Which of 12 crystals that contain aluminium reaches a transverse speed of sound of 2.42 km/s, within 0.10 km/s? We answer this with SevenNet-l3i5 in SevenNet 0.13.0, calculating one candidate at a time. Each candidate already has a mean nearest-neighbour distance from earlier calculations. The table collects these values.

```
candidate          mean nearest-neighbour distance (Å)
Al3SbAs2 (Cm)                                     2.54
Sc3AlN4 (C2/m)                                    2.17
Na6ZnAlSn (Cm)                                    2.97
TiAl2Mo3C2 (P3m1)                                 2.28
Sc2Al2InN5 (C2/m)                                 2.10
Y2TiAlO6 (P4/mmm)                                 2.02
ScAl3Ga4O12 (R3)                                  1.92
Al2NiRu (P4/mmm)                                  2.56
TiTa3Al2C2 (P3m1)                                 2.33
MgAl2O4 (spinel)                                  1.94
Al2SbAs (P3m1)                                    2.55
Y2AlFe2Sb (Amm2)                                  2.67
```

The search draws on a trend from earlier results: crystals that contain aluminium with a larger mean nearest-neighbour distance mostly have a lower transverse speed of sound.

Sc2Al2InN5 comes first and gives a transverse speed of sound of 4.37 km/s.

Too high, so we choose Al2NiRu, whose mean nearest-neighbour distance is larger at 2.56 Å. Its result is 2.47 km/s.

With this result inside the tolerance, the search is complete.